Here we want to know what pressure brings the band gap of Ba2ZrTiO6 (Fm-3m) to 5.057 eV, within a tolerance of 0.020 eV. Each step is a calculation with r2SCAN0 using VASP 6.6.1. One detail to keep in mind is that the crystal structures were relaxed with PBE before these calculations were made. In this tutorial, the only settings we can run are 0, 5, 10 and 20 GPa.

Starting at 0 GPa, the result is 4.854 eV. The first run already used a setting at the end of the range, and its value came out too low. That leaves only the settings on one side of it, so the next run uses 10 GPa. It gives 5.052 eV. We are now within the tolerance, which ends the search after two runs.